For Sn2PbSe2S (P-3m1), the biaxial strain in the (11-20) plane is varied until the volume per atom lies within 0.060 Å³ of 26.022 Å³. The volume per atom at each setting is calculated with optB86b-vdW in VASP. Runs are available only at -3.6, -2.4, -1.2 and 0 %.

At -1.2 %, the starting point, the result is 26.432 Å³. The current value is too high, and stretching a crystal usually gives it more volume. This points to -3.6 % as the next setting. It gives 25.650 Å³. From the last two runs, a straight line places the target at roughly -2.5 %, so the nearest available setting, -2.4 %, is run next and gives 26.038 Å³. The value falls inside the tolerance, and the search ends here.